**What strain along [010] under uniaxial stress gives Ge2SiN4 (Pm) the wanted band gap**

I search for the strain along [010] under uniaxial stress that gives Ge2SiN4 (Pm) a band gap of 3.417 eV (tolerance 0.020 eV), calculating with LDA in CP2K. The settings available to me are -2, -1, 0, +1 and +2 %, and no others.

First run at 0 %: 3.535 eV. Too high. With a single run I cannot tell the direction, so I make a second run at -2 %, which gives 3.635 eV. Drawing a straight line through the last two results, I expect the target near +2.4 %. I run the closest setting, +2 %, and get 3.285 eV. The target is bracketed by 0 % and +2 %. Next run at +1 %: 3.413 eV. That is inside the tolerance, and I need no further runs. By interpolation between runs, I put the exact crossing of 3.417 eV at about +0.97 %.